The search covers 11 crystals of three elements, of which one with a phonon-limited resistivity at 300 K of 46.76 μΩ cm, to within 1.00 μΩ cm, is required. Each candidate is calculated individually with PBEsol in the unnamed code. Previous calculations supply the following values of the Fermi velocity for the candidates.

| candidate | structure | mean Fermi velocity (×10⁵ m/s) |
|---|---|---|
| NbAlC2 | P3m1 | 3.95 |
| HfTiC2 | R-3m | 5.70 |
| LaHfN2 | R-3m | 7.21 |
| LaAlGa | P-6m2 | 4.06 |
| CuRuW2 | I4/mmm | 3.41 |
| AgPtW2 | Pmm2 | 4.04 |
| TaVB2 | P-6m2 | 4.11 |
| AlCuPt2 | P3m1 | 6.17 |
| TiAlAg | I4mm | 3.79 |
| CuPtMo2 | Pmm2 | 3.72 |
| Sc2GeSe | R-3m | 5.11 |

In earlier results for crystals of three elements, the Fermi velocity and the phonon-limited resistivity at 300 K mostly move in opposite directions, those with a higher Fermi velocity having a lower phonon-limited resistivity at 300 K. This serves as a guide to the choice.

The search begins with AgPtW2, whose phonon-limited resistivity at 300 K is calculated to be 20.70 μΩ cm.

Being too low, this value points to a crystal with a lower Fermi velocity. CuRuW2, with 3.41 ×10⁵ m/s, is calculated next and gives 46.32 μΩ cm.

With this value, the crystal meets the target of 46.76 μΩ cm and the search is complete after two runs.